Finding the biaxial strain in the (001) plane at which Sn3SeO6 (P-1) reaches a set band gap

Sought is the biaxial strain in the (001) plane that brings the band gap of Sn3SeO6 (P-1) to 1.547 eV, to within 0.008 eV, as calculated with LDA in CP2K. All structures come from an earlier relaxation with rev-vdW-DF2, a different method. Results can be obtained for -1.6, -0.8, 0, +0.8 and +1.6 %, and for no other settings.

Starting at 0 %, the result is 1.522 eV. The result lies below the target. To find the direction, a second run is made at -0.8 %: 1.481 eV.

By a linear estimate from the last two runs, the target lies near +0.49 %. The closest setting available, +0.8 %, gives 1.561 eV. Between the neighbouring settings 0 % and +0.8 % the result passes the target of 1.547 eV, yet both miss the tolerance. So the search ends without a match. +0.8 % comes closest with 1.561 eV, and a straight line between the two points gives about +0.51 % for the target.